Which biaxial strain in the (0001) plane gives IrMo (R-3m) a density of states near the Fermi level of 0.828 states/eV per atom, within 0.005 states/eV per atom? Runs with PBEsol in VASP 6.6.1 settle it. Calculations can be done at 0, +1.5, +3 and +4.5 % and at no other setting.

The first run, at 0 %, gives 0.792 states/eV per atom.

Starting at the extreme setting left a value that is too low. Every remaining setting lies on one side. The next run uses +3 % and gives 0.830 states/eV per atom. This meets the target of 0.828 states/eV per atom: +3 % gives 0.830 states/eV per atom.